### Crystals that contain tungsten screened for transverse speed of sound

The task is to find, among 15 crystals that contain tungsten, one with a transverse speed of sound of 1.2 km/s, within 0.1 km/s. Candidates are calculated one by one with PET-OMat-S in UPET.

Below are the candidates with their volume per atom, taken from earlier calculations.

| candidate | structure | volume per atom (Å³) |
|---|---|---|
| TiV2W | Heusler | 14.864 |
| CoRuWMo | Pmmm | 13.999 |
| HfV2WO8 | P2 | 12.964 |
| WMoN2 | P4/mmm | 10.345 |
| TiWGe | P-62m | 15.924 |
| Rb2WCl6 | Fm-3m | 30.113 |
| HfWO4 | P4/mmm | 10.837 |
| ZrTi2WN4 | P-3m1 | 10.596 |
| WMoN3F3 | Cm | 16.060 |
| NbW8 | I4/mmm | 16.372 |
| Ti2W5 | C2/m | 16.172 |
| CrWMoC2 | R3m | 10.993 |
| K2WSnO6 | Fm-3m | 13.234 |
| Ta5Nb2WC6 | Pm | 12.360 |
| TiTaW2 | P4mm | 16.741 |

Among crystals that contain tungsten, those with a larger volume per atom mostly have a lower transverse speed of sound. We use this trend to choose the next candidate. First comes NbW8. The calculated transverse speed of sound is 2.7 km/s. The result is above the target, so we pick a crystal with a larger volume per atom. This is Rb2WCl6, with 30.113 Å³. It yields 1.2 km/s. This crystal is the one we were looking for. The search ends after two runs.